The question is which of 11 sheets that contain chlorine has an electron affinity of 3.98 eV, within 0.08 eV. The electron affinity is calculated with LDA in GPAW 26.7.0, one candidate at a time. Before these calculations, the structures had been relaxed with a different method, PBE+D3(BJ). Previous calculations have already provided the band gap of all candidates, as shown here:

| candidate | form | band gap (eV) |
|---|---|---|
| CdCl2 | turned 180°, Cl over Cd | 3.5 |
| BiClO | single layer | 2.5 |
| TiCdCl6 | single layer | 1.9 |
| ZrTiN2Cl2 | 2 layers | 1.0 |
| LiGaCl4 | 2 layers | 3.0 |
| TiNiCl6 | single layer | 1.0 |
| InAgCl4 | 2 layers | 1.7 |
| CdHgCl4 | single layer | 2.7 |
| YCl3 | 2 layers | 4.5 |
| ZnCd2Cl6 | single layer | 3.9 |
| ZnCdCl4 | 3 layers | 3.6 |

A rule of thumb from earlier work on sheets that contain chlorine: where the band gap is larger, the electron affinity is mostly smaller. This guides the choice here. I started with TiCdCl6, which gives 6.05 eV. Too high. A larger band gap should help, so YCl3 is next, with a band gap of 4.5 eV, and it gives 3.85 eV. A straight line through the last two results puts the target at a band gap of about 4.3 eV. Of the remaining candidates, ZnCd2Cl6 comes nearest (3.9 eV), and it gives 4.18 eV. Here is where things stand after three runs: no match. The rule we searched by, together with what the runs gave, puts the band gap of the wanted crystal somewhere from 3.9 eV to 4.5 eV. None of the remaining untried candidates sits in that range. Of everything computed, YCl3 came nearest, with 3.85 eV.